**Search over biaxial strain in the (001) plane for a specified volume per atom of PtSb2 (Pa-3)**

This entry records a search for the biaxial strain in the (001) plane at which PtSb2 (Pa-3) has a volume per atom of 21.912 Å³, to within 0.040 Å³. All runs use mBEEF in VASP. Calculations could be carried out only at the following settings: -2.25, -1.5, -0.75 and 0 %.

A first calculation was made at 0 %. It gave 22.151 Å³. The present result is too high, and because stretching a crystal usually gives it more volume, the appropriate side of the range is clear. The next run, at -0.75 %, returned 21.899 Å³. The result agrees with the target of 21.912 Å³ within the tolerance, so no further runs are needed. The search took two runs. For a result of exactly 21.912 Å³, interpolation between the runs indicates about -0.711 %.